We are looking for a crystal among 9 crystals that contain tin whose density is 7.93 g/cm³ to within 0.20 g/cm³. The density is calculated for one candidate after another, using r2SCAN in the unnamed plane-wave code.

We do not need to calculate the mean atomic mass, because it is already known for all candidates, and the table lists it.

| candidate | mean atomic mass (u) |
|---|---|
| Ge3Sn9O16 (C222) | 55.1 |
| K2SnCl6 (Fm-3m) | 45.5 |
| Zr2Sn3O10 (Cmmm) | 46.6 |
| CuAgPdSn (R3m) | 99.1 |
| La2Sn2O7 (Fd-3m) | 57.0 |
| Cr6GeSn (P-3m1) | 62.9 |
| Ba2CaSn3O9 (P-3m1) | 54.3 |
| GeSnO4 (Pc) | 42.6 |
| ZrHfSn (P-62m) | 129.5 |

Among crystals that contain tin, earlier results show that the density is mostly higher when the mean atomic mass is higher. This guided which candidate we tried.

We begin the search with Ba2CaSn3O9 and obtain a density of 6.58 g/cm³. That is too low. The next candidate should have a higher mean atomic mass, so we choose La2Sn2O7, with 57.0 u, and obtain 6.75 g/cm³. This is too low, so we next take a crystal with a higher mean atomic mass: Cr6GeSn, whose mean atomic mass is 62.9 u. It gives 8.01 g/cm³. This crystal fulfils the target of 7.93 g/cm³. It is the one we were looking for, found after three runs.